Screening films that contain cadmium for a given ionisation energy

The aim is to find, among 12 films that contain cadmium, a crystal whose ionisation energy is 7.02 eV within 0.10 eV. Each candidate is calculated in turn with HSEsol in VASP 6.6.1. The structures used here had earlier been relaxed with PBEsol. The table lists the band gap for each candidate, taken from earlier calculations.

```
candidate,crystal structure,film,band gap (eV)
Cd2Ge2BiAs3(110),–,"8 Å, Bi at the surface",0.85
Cd2HgSeS2(11-20),P3m1,6.3 Å,2.23
Sr3Cd2S5(001),–,"15 Å, Cd at the surface",1.19
SrCd2As2(0001),P-3m1,14.7 Å,0.97
CdHg2Te3(11-20),P3m1,9.2 Å,1.45
SrCdF4(11-20),R-3m,7.9 Å,6.04
CdGeAs2(110),–,"8 Å, As at the surface",1.14
V2CdO6(010),C2/m,7.1 Å,3.60
Cd2HgTe2Se(11-20),P3m1,6.7 Å,1.94
Cd3TeSe2(11-20),P3m1,6.6 Å,2.25
Zn3CdO4(11-20),P3m1,4.9 Å,2.79
Cd3Hg2Ge5N10(11-20),–,"8 Å, Hg at the surface",0.92
```

Earlier results for films that contain cadmium link band gap and ionisation energy: where the band gap is larger, the ionisation energy is mostly higher. This rule guides the search.

The search starts with CdGeAs2(110), which gives 5.42 eV. That is too low, so a crystal with a larger band gap comes next: V2CdO6(010), with 3.60 eV. It gives 8.05 eV. A linear estimate puts the target near a band gap of 2.64 eV, so Zn3CdO4(11-20), the nearest remaining at 2.79 eV, comes next. The result is 6.99 eV. Zn3CdO4(11-20) meets the target with 6.99 eV, after three runs.